Sought is a crystal among 10 crystals that contain zinc whose mean nearest-neighbour distance lies within 0.020 Å of 1.861 Å. Calculations use r2SCAN in the unnamed code, one candidate after another.

Each candidate's mean atomic mass is listed here:

| candidate | structure | mean atomic mass (u) |
|---|---|---|
| Zn2SiO4 | Pbam | 32 |
| SrZn3Cu2 | P6/mmm | 68 |
| ZnCd4Te3Se2 | R3m | 106 |
| MgZn2Te3 | P6_3mc | 90 |
| Zn2HgO3 | R-3m | 63 |
| MgZnAg | Cmcm | 66 |
| ZnFe2Co4Si | P4/nmm | 55 |
| Zn3As2P4 | P-43m | 52 |
| Na4ZnHg3As4 | I-42m | 88 |
| ZnCdHgO3 | C2/m | 71 |

Since earlier results for crystals that contain zinc mostly pair a higher mean atomic mass with a larger mean nearest-neighbour distance, this trend directs the search.

The first candidate is ZnCdHgO3, with a mean nearest-neighbour distance of 2.084 Å. Since the value is too high, the search moves to a lower mean atomic mass. The choice is ZnFe2Co4Si (55 u), which gives 2.407 Å. The rule of thumb fails for ZnFe2Co4Si, whose result moved away from the target. Since mean atomic mass does not settle it alone, the search goes on. Since the value is too high, the search moves to a lower mean atomic mass. The choice is Zn2SiO4 (32 u), which gives 1.850 Å. This is the crystal that was looked for, so the search ends here.